Question: which of 10 crystals of space group I4/mmm has an effective hole mass of 1.17 mₑ, within 0.04 mₑ? We calculate the effective hole mass with PBE in FLEUR, one candidate at a time. The geometries come from an earlier relaxation with PBEsol, not from the method used for the values.

For every candidate, the band gap is available from earlier calculations. They are listed below.

\begin{tabular}{lr}
\hline
candidate & band gap (eV) \\
\hline
Al2GaN3 & 2.6 \\
Lu3InN4 & 0.7 \\
Sc2AlInN4 & 0.8 \\
Sc2GaN3 & 0.4 \\
Mg3Cd2O5 & 0.9 \\
La2TeS2 & 1.2 \\
SnPb4Te5 & 0.4 \\
Ba3Bi2O6 & 0.4 \\
YSc2AlN4 & 0.4 \\
Sr2ZrO4 & 3.2 \\
\hline
\end{tabular}

For crystals of space group I4/mmm, earlier results point one way: a larger band gap mostly comes with a larger effective hole mass. The choice of candidate follows this.

We start with Mg3Cd2O5, which gives 0.70 mₑ.

The value falls short. A larger band gap should help, so Al2GaN3, at 2.6 eV. It gives 0.74 mₑ.

Too low, so we go to a larger band gap: Sr2ZrO4 (3.2 eV), which gives 1.48 mₑ.

After three runs, the search ends without a match. The rule behind the search, together with the results, puts the band gap of the wanted crystal between 2.6 eV and 3.2 eV, and no candidate we have not yet tried lies in that interval. The nearest result was for Sr2ZrO4, with 1.48 mₑ.